Which of 10 crystals that contain magnesium has an elastic constant C11 of 231 GPa, within 9 GPa? We calculate the elastic constant C11 one candidate at a time with PBEsol in the unnamed plane-wave code.

Earlier calculations give the following values of mean nearest-neighbour distance for the candidates:

```
candidate      structure  mean nearest-neighbour distance (Å)
Mg2BrCl3           P-6m2                                2.443
MgCuP           P6_3/mmc                                2.446
Mg2Cd2HgTe5          R3m                                2.798
Mg2Pt3O8          P6_3mc                                2.001
Ca3MgO4           P4/mmm                                2.233
MgRu2        cubic Laves                                2.694
Mg3ZnSi2O8          R-3m                                1.783
Mg4Zn3CdTe8          R3m                                2.689
Mg2GaAgSe4         I-42m                                2.479
MgHg3S4             P3m1                                2.509
```

We choose candidates with one rule in mind: in earlier results for crystals that contain magnesium, those with a larger mean nearest-neighbour distance mostly had a lower elastic constant C11.

1. For Mg2Cd2HgTe5, the first crystal calculated, the elastic constant C11 is 61 GPa.
2. The result is below the target, which points to a crystal with a smaller mean nearest-neighbour distance. For Ca3MgO4, with a mean nearest-neighbour distance of 2.233 Å, the value obtained is 230 GPa.

The value is within the tolerance, so the search ends with this crystal after two runs.